## Crystals of three elements: selection by band gap

Calculations with HSE06 in VASP 6.6.1 are made for one candidate at a time to find which of 12 crystals of three elements has a band gap of 6.3 eV to within 0.1 eV.

The known mean atomic mass of each candidate is listed below.

```
candidate          mean atomic mass (u)
Al6AsN5 (P31m)                     25.6
ScAgO2 (P6_3/mmc)                  46.2
ScAuSe2 (R-3m)                    100.0
AlAgTe2 (P-4m2)                    97.5
CaTiS3 (I4/mcm)                    36.8
CdPb5S6 (C2/m)                    111.7
GaInN2 (R-3m)                      53.1
Cs2PtCl6 (Fm-3m)                   74.8
MgZn3Se4 (Pm)                      67.0
SnPbO3 (I4/mcm)                    74.8
Ca4H3F5 (P-43m)                    21.5
InCuSe2 (I-42d)                    84.1
```

Among crystals of three elements, a higher mean atomic mass has mostly gone with a smaller band gap in earlier results, and the search uses this to choose the next candidate.

The first candidate is InCuSe2. Its band gap comes out as 0.9 eV. The value falls short of the target. Next is Ca4H3F5, which has a lower mean atomic mass (21.5 u). Result: 6.4 eV. The search ends here with this crystal. Total: two runs.